Selecting from crystals of space group R3m by band gap

Which of 9 crystals of space group R3m has a band gap of 0.4 eV, within 0.1 eV? The search answers this by calculating one candidate at a time with HSE06 in VASP. These calculations start from structures relaxed with LDA. The following table gives the mean atomic mass of each candidate, known beforehand.

```
candidate   mean atomic mass (u)
Al2BiAs                    84.47
SbAs3                      86.63
GaBSbAs                    69.30
Sb3As                     110.05
SiGe3                      61.49
Cd2Sn2Se3S                 91.40
MgZnO2                     30.42
B2SbAs                     54.58
ZnCdSeS                    72.21
```

Within crystals of space group R3m, the band gap is mostly smaller where the mean atomic mass is higher. This rule from earlier results directs the search.

ZnCdSeS is calculated first. It gives 2.4 eV. Too high a value calls for a higher mean atomic mass. The next candidate is Cd2Sn2Se3S, at 91.40 u. The result is 0.4 eV. The tolerance is met. The search ends after two runs.